# A target change in volume per atom among tellurium-doped crystals

This search covers 14 tellurium-doped crystals. The target is a change in volume per atom of 3.1 %, within 0.1 %. rVV10 calculations in the unnamed plane-wave code are run for one candidate at a time. Earlier calculations give the distance to the site's neighbours for every candidate. The following table lists them.

| candidate | crystal structure | defect | mean distance to neighbours (Å) |
|---|---|---|---|
| Pb3I5Br | P3m1 | Te-doped, cell of 36 atoms | 3.1580 |
| Al3Ga5Se4S4 | P3m1 | Te-doped, cell of 48 atoms | 2.6749 |
| TiSe2 | CdI2 type | Te-doped, cell of 27 atoms | 2.7657 |
| NbSn2Se3S3 | P3m1 | Te-doped, cell of 36 atoms | 2.8768 |
| TiNbSe | P4/nmm | Te-doped, cell of 24 atoms | 2.8574 |
| WS2 | P6_3/mmc | Te-doped, cell of 24 atoms | 2.5965 |
| TaS2 | P6_3/mmc | Te-doped, cell of 24 atoms | 2.8387 |
| Sb2AsS2 | C2/m | Te-doped, cell of 30 atoms | 2.8364 |
| NbWSeS3 | Cm | Te-doped, cell of 24 atoms | 2.7944 |
| GaS | P6_3/mmc | Te-doped, cell of 32 atoms | 2.6349 |
| TaWMoS6 | P3m1 | Te-doped, cell of 36 atoms | 2.7512 |
| InSe | P-6m2 | Te-doped, cell of 32 atoms | 2.8553 |
| GeS2 | P4_2/nmc | Te-doped, cell of 24 atoms | 2.6042 |
| Bi4Se3 | R-3m | Te-doped, cell of 28 atoms | 3.1051 |

For tellurium-doped crystals, earlier results link the distance to the site's neighbours and the change in volume per atom. Where the distance to the site's neighbours is larger, the change in volume per atom is mostly smaller. This guides the selection. The search begins with Te-doped TaWMoS6, which gives a change in volume per atom of 2.3 %. The result falls short of the target. So we choose Te-doped GaS, whose distance to the site's neighbours is smaller at 2.6349 Å. Its result is 3.1 %. This is the crystal that was looked for. No further candidates need to be checked.